Here the task is to find the biaxial strain in the (001) plane that brings the static permittivity of YbSe (rock salt) to 13.5, with a tolerance of 0.1. The runs are done with PBEsol in VASP 6.6.1. I can only run the calculation at 0, +1, +2 and +3 %, so I will restrict the search to these settings.

To start, I take 0 % and get 12.0.

My first run used a setting at one end of the range, and the value came out too low. That leaves settings on one side only, so I try +1 % next, which gives 12.3.

I have not gone far enough yet, although the direction is right. At +2 % I get 12.8.

Drawing a straight line through the last two results, I expect the target near +3.4 %. I take the closest available setting, +3 %, and get 13.5.

That meets the target 13.5 within the tolerance, and I stop.